The question is which of 10 crystals of three elements has a mean nearest-neighbour distance within 0.0400 Å of 1.9485 Å. Calculations with r2SCAN+D3(BJ)-ATM in the unnamed code are made for one candidate after another. For all candidates, the mean atomic mass is known in advance. It is listed in the following table.

| candidate | structure | mean atomic mass (u) |
|---|---|---|
| YGa3O6 | R3 | 39.41 |
| Ge2CO6 | C222 | 28.14 |
| Lu2Zr2O7 | Fd-3m | 58.58 |
| Al2InSb3 | Cm | 89.01 |
| TaNbSe5 | P1 | 95.53 |
| WSeS | P-6m2 | 98.29 |
| Sc3InN4 | P4/mmm | 38.21 |
| NbCu3Se4 | P-43m | 74.93 |
| H2C3S2 | P2_1/c | 14.60 |
| Zn2SnO4 | spinel | 44.78 |

For crystals of three elements, earlier results link mean atomic mass and mean nearest-neighbour distance. Those with a higher mean atomic mass mostly have a larger mean nearest-neighbour distance. This relation guides the choice.

The first candidate, WSeS, gives 2.4689 Å. Since the result is too high, Lu2Zr2O7 is chosen next for its lower mean atomic mass of 58.58 u. It yields 2.1205 Å. Line through the last two results: mean atomic mass ≈ 38.98 u. Nearest candidate left is YGa3O6 at 39.41 u. It gives 1.9593 Å. The result meets the target of 1.9485 Å within the tolerance. This crystal is the one sought, and the search ends after three runs.